The aim is to find the thickness of a film with (10-10) faces at which the density of states near the Fermi level of CuBi (NiAs type) reaches 0.291 states/eV per atom, within 0.006 states/eV per atom. Calculations with PBE+D3(BJ) in GPAW with local orbitals are used. Before the calculations, each structure was relaxed with PBEsol. The available settings are limited to 3.8, 7.5, 11.3 and 15 Å.

Starting at 15 Å, the result is 0.312 states/eV per atom. With the value of the first run too high at the extreme setting, the search can proceed in one direction only. It continues with 7.5 Å, giving 0.291 states/eV per atom. With the target of 0.291 states/eV per atom met within tolerance, no further run is needed. The search took two runs.